This search seeks the share of P replaced by As for which GaAlP2 (P-4m2) has a volume per atom of 20.9 Å³, with a tolerance of 0.1 Å³. Each run is a PBE calculation performed in the unnamed code. Calculations are available only at the following settings: 0, 25, 50, 75 and 100 %.

A first calculation is made at 50 % and returns 22.2 Å³. The value is too high. Since one run alone does not indicate the direction, a further calculation is performed at 25 %. It yields 21.5 Å³. A linear estimate from the last two runs places the target near 4 %. The closest setting available is 0 %, which yields 20.9 Å³. This agrees with the target of 20.9 Å³ within the tolerance, and the search ends after three runs.